**Crystals that contain zinc with a given minimum direct gap**

Which of 12 crystals that contain zinc has a minimum direct gap of 4.2 eV, within 0.2 eV? The minimum direct gap is calculated for one candidate at a time with LDA in VASP.

The volume per atom of each candidate, known from earlier calculations, is listed below.

| candidate | volume per atom (Å³) |
|---|---|
| MgZnO2 (R-3m) | 9.2 |
| MgZn3PbS5 (R3m) | 21.6 |
| MgHf2ZnO6 (R3) | 11.1 |
| Mg3Zn3P4 (P-43m) | 18.7 |
| Zn2SeS (P-4m2) | 20.1 |
| HfZnN2 (P3m1) | 11.6 |
| ZnAl2Se2S2 (Cmm2) | 21.2 |
| Mg6ZnCdS8 (Cmmm) | 17.0 |
| ZnCd2Te2S (Imm2) | 27.8 |
| ZnCd2Te2Se (Imm2) | 29.0 |
| Zn4Si3GeSb8 (P-4) | 26.8 |
| Mg7ZnO8 (Cmmm) | 9.1 |

Earlier results for crystals that contain zinc show that those with a larger volume per atom mostly have a smaller minimum direct gap, which guides the choice of candidates.

For MgZn3PbS5, the first candidate, the minimum direct gap comes out as 1.1 eV.

Since the value is too low, Mg7ZnO8 follows, with its smaller volume per atom of 9.1 Å³. The result is 4.3 eV.

This crystal meets the criterion, and the search concludes after two runs.